Goal: find the pressure at which Zn2TeSe (P3m1) has a change in volume per atom of -8.1 % within 0.4 %, using PBEsol calculations in VASP 6.6.1. Runs are possible only at 2, 4, 6 and 8 GPa.

At 4 GPa, the first run gives -6.0 %.

One point cannot show which way lowers the value, so a second run is made at 8 GPa: -10.5 %.

Following a straight line through the last two runs leads to about 5.9 GPa. At 6 GPa, nearest to that, the result is -8.4 %.

This falls within the tolerance, so the search for -8.1 % ends with three runs.